The aim is the biaxial strain in the (11-20) plane at which the minimum direct gap of ZnTe (P6_422) comes to 0.869 eV, within 0.005 eV. The runs use rSCAN in GPAW. Structures come from a prior relaxation with HSE06. Only the settings -3.6, -2.4, -1.2 and 0 % can be computed.

At 0 %, the first run yields 0.919 eV. The opening run, at an extreme setting, gave too high a value. That leaves settings on a single side. Next is −2.4 %, with a result of 0.872 eV. The result lies close enough to 0.869 eV, within the tolerance, and the search is complete.